# Choosing the pressure that gives LiV4BiO12 (P-1) its target lattice parameter c

Which pressure gives LiV4BiO12 (P-1) a lattice parameter c of 7.11 Å, within 0.01 Å? Runs with CHGNet 0.3.0+D3(BJ) in the chgnet package settle this. Only 0, 2.5, 5, 7.5 and 10 GPa may be used as settings for the runs.

The first run, at 0 GPa, gives 7.16 Å. So far the result is too high, and pressure usually shortens the lattice parameters. This points to 5 GPa, where we obtain 7.09 Å. A linear estimate from the last two runs puts the target near 3.6 GPa. We take the closest setting, 2.5 GPa, and obtain 7.12 Å. The result agrees with the target of 7.11 Å within the tolerance, so no further runs are needed.